We seek the biaxial strain in the (001) plane at which CdFeTe2 (P-4m2) has a volume per atom of 31.593 Å³ (tolerance 0.030 Å³). The volume per atom is calculated with PBE, using VASP. The available settings are 0, +1, +2 and +3 %. Runs cannot be performed anywhere else.

At 0 % the result is 31.404 Å³. The current result is too low. Given that stretching a crystal usually gives it more volume, +2 % is the sensible next choice, and it yields 31.780 Å³.

A straight line through the last two runs reaches the target at about +1.0 %. The nearest available setting is +1 %, which gives 31.596 Å³. This falls within the tolerance, which ends the search.